The task is to identify which of 11 films with (11-20) faces that contain sulfur has an electron affinity of 2.392 eV within 0.080 eV. Candidates are calculated one after another with r2SCAN+rVV10, using VASP. Structural relaxation was carried out with PBEsol before the calculations reported here. For each candidate, the band gap has been obtained in earlier calculations. These values are collected in the table below.

| candidate | crystal structure | film | band gap (eV) |
|---|---|---|---|
| Li2Ga2SeS3(11-20) | – | 8 Å, Se at the surface | 2.40 |
| K3Ca3C3S2O7F3(11-20) | – | 8 Å, S at the surface | 3.91 |
| CdHgS2(11-20) | P3m1 | 8.3 Å | 1.69 |
| Li2Ga2TeS3(11-20) | – | 8 Å, Te at the surface | 2.09 |
| Ge2SnSe2S(11-20) | P3m1 | 7.9 Å | 0.96 |
| Zn2SeS(11-20) | R3m | 5.8 Å | 2.50 |
| GeSnTeS(11-20) | R3m | 8.3 Å | 0.80 |
| LiGaS2(11-20) | – | 8 Å, S at the surface | 2.57 |
| Sn2PbS3(11-20) | P-3m1 | 8.2 Å | 1.07 |
| GaCuSeS(11-20) | P3m1 | 7.7 Å | 0.96 |
| MgZn2S3(11-20) | R3m | 3.8 Å | 3.75 |

Among films with (11-20) faces that contain sulfur, earlier results indicate that the electron affinity is mostly smaller where the band gap is larger. This trend was used in selecting candidates. A first calculation is performed for GeSnTeS(11-20) and yields an electron affinity of 4.021 eV. A crystal with a larger band gap is required because the result lies above the target. LiGaS2(11-20), with a band gap of 2.57 eV, is calculated next and gives 3.801 eV. With the result above the target, K3Ca3C3S2O7F3(11-20) is selected next for its larger band gap of 3.91 eV. This yields 1.891 eV. A linear estimate from the two most recent results points to a band gap of about 3.56 eV. The nearest remaining candidate is MgZn2S3(11-20), with 3.75 eV, for which 2.942 eV is obtained. The search was concluded without a match. The band gap required to reach 2.392 eV was estimated from the preceding results and the guiding rule to lie between 3.75 eV and 3.91 eV, but none of the untried candidates has a value in that range. The nearest value, 1.891 eV, was found for K3Ca3C3S2O7F3(11-20).